**Tuning the volume per atom of Ba3Ti2SnO9 (P4/mmm) by biaxial strain in the (100) plane**

We run VASP with PBE at several values of the biaxial strain in the (100) plane until the volume per atom of Ba3Ti2SnO9 (P4/mmm) lies within 0.020 Å³ of 13.535 Å³. Runs are possible only at 0, +0.8, +1.6 and +2.4 %, and the search therefore stays within this set.

The first run, at +2.4 %, gives 13.979 Å³. The current value is too high. Since stretching a crystal usually gives it more volume, the search moves to +0.8 %, which gives 13.681 Å³. From a linear estimate through the last two points, the target lies at about +0.02 %. At the nearest setting, 0 %, we find 13.538 Å³. That meets the tolerance, so no further run is needed.